### Finding the strain along [001] under uniaxial stress that gives LuF3 (ReO3 type) a wanted mean nearest-neighbour distance

The question is which strain along [001] under uniaxial stress gives LuF3 (ReO3 type) a mean nearest-neighbour distance of 2.138 Å, to within 0.001 Å, and it is answered by WC calculations in SIESTA. Calculations are available only at -1.2, 0, +1.2 and +2.4 %, so the answer has to be chosen from among these settings.

We begin at 0 % and obtain 2.133 Å. We know that stretching a crystal usually moves its atoms apart. With the value so far too low, this tells us to continue with +1.2 %, and that run yields 2.138 Å. This meets the target of 2.138 Å within the tolerance, which ends the search.